You wanted to know which of the 12 crystals that contain cadmium has a volume per atom of 14.6 Å³, within 0.6 Å³. Since the volume per atom has to be calculated for one candidate at a time, I ran them one after another with SevenNet-0 in SevenNet.

The mean atomic mass was known beforehand for all candidates, and I have listed it in the table below.

| candidate | mean atomic mass (u) |
|---|---|
| Sr3CdO4 (Pm-3m) | 55 |
| Zn2CdSeS2 (Imm2) | 64 |
| ZnCdO2 (I4_1/amd) | 52 |
| Mg3CdCu4O8 (Amm2) | 35 |
| MgCdO2 (P-4m2) | 42 |
| MgCd2SeS2 (P3m1) | 65 |
| In2CdS4 (spinel) | 67 |
| Cd5TeS4 (R3m) | 82 |
| Mg2ZnCdO4 (P3m1) | 36 |
| Zn2CdSb2P4 (P-42m) | 68 |
| LiY3Cd2Pd2 (R-3m) | 89 |
| MgGaCd (I-4m2) | 69 |

Among crystals that contain cadmium, a higher mean atomic mass has mostly gone with a larger volume per atom in earlier results, which helped decide which candidate to try. My first choice was Zn2CdSeS2, and its volume per atom turned out to be 23.2 Å³. Since the result was above the target, I moved to MgCdO2, with a lower mean atomic mass of 42 u, and got 14.5 Å³. That makes this crystal the one being looked for, and the search stops here.